### How the pressure controls the mean nearest-neighbour distance of BeTe (zinc blende)

We seek the pressure at which BeTe (zinc blende) has a mean nearest-neighbour distance of 2.383 Å. A deviation of 0.001 Å is accepted. The mean nearest-neighbour distance is calculated with LDA, using Quantum ESPRESSO. The choice of setting is limited. A run can be made at 0, 0.5, 1, 1.5 and 2 GPa only.

At 1.5 GPa, the starting point, the value is 2.389 Å.
The current value is too high. We recall that pressure usually brings the atoms closer together. This points to 2 GPa as the next setting, and the calculation gives 2.383 Å.
The result is close enough to 2.383 Å. The search is complete after two runs.